The task is to find the biaxial strain in the (010) plane at which H4C9N2O (C2/m) has a density of 1.652 g/cm³, to within 0.006 g/cm³. I use PET-OMat-S+D3(BJ) in UPET 0.3.1 for the runs. The workflow only runs at a fixed set of settings, so I can choose among -2, -1, 0, +1 and +2 % and no other values.

I start at 0 %, which gives 1.727 g/cm³. So far the result has been too high. Stretching a crystal usually lowers its density, which is why I chose +1 % for the next run. The result was 1.682 g/cm³. The straight line through the last two results crosses the target at about +1.7 %. At the nearest setting, +2 %, I get 1.652 g/cm³. The search is complete after three runs, as the result falls within the tolerance.

The table below lists every run described above, in the order I made them.

| strain (%) | density (g/cm³) |
|---|---|
| 0 | 1.727 |
| 1 | 1.682 |
| 2 | 1.652 |